**Adjustment of pressure to reach a chosen Fermi velocity for W (bcc)**

Calculations with r2SCAN in the unnamed plane-wave code serve to establish the pressure at which W (bcc) attains a Fermi velocity of 8.643 ×10⁵ m/s, within 0.020 ×10⁵ m/s. The available runs are restricted to the settings 0, 4, 8, 12 and 16 GPa.

The initial run is made at 0 GPa and gives 8.556 ×10⁵ m/s. Because the initial run was made at the extreme setting and its value was too low, the search could continue in one direction only. At 4 GPa the value is 8.650 ×10⁵ m/s. This lies within the tolerance, and the search is complete after two runs. An interpolation between the runs gives about 3.70 GPa for exactly 8.643 ×10⁵ m/s.